Searching crystals that contain aluminium for a target band gap

The target is a band gap of 3.368 eV with a tolerance of 0.100 eV, among 9 crystals that contain aluminium. Calculations use PBEsol in CP2K, one candidate at a time. The calculations start from structures that had already been relaxed with PBE.

The following table gives the mean atomic mass, already known, for each candidate.

\begin{tabular}{lrr}
\hline
candidate & structure & mean atomic mass (u) \\
\hline
Al6GaSb7 & R3m & 77.4 \\
YAl3B2N6 & P3m1 & 23.0 \\
Al3Co2Cu3 & P-6m2 & 48.7 \\
Al4AuPd & R-3m & 68.6 \\
AlGa5Sb6 & C222 & 92.2 \\
Al3Ga2As3P2 & Imm2 & 50.7 \\
YTaNbAlO8 & P2 & 43.1 \\
AlGaO3 & R-3 & 28.9 \\
Al3Cu3Rh2 & P-6m2 & 59.7 \\
\hline
\end{tabular}

Among crystals that contain aluminium, a higher mean atomic mass has mostly gone with a smaller band gap in earlier results, and the search uses this. AlGa5Sb6 is calculated first and gives 0.000 eV. The last result is below the target, so YTaNbAlO8 follows, whose mean atomic mass of 43.1 u is lower. It yields 3.394 eV. This is the crystal the search was looking for. It took two runs.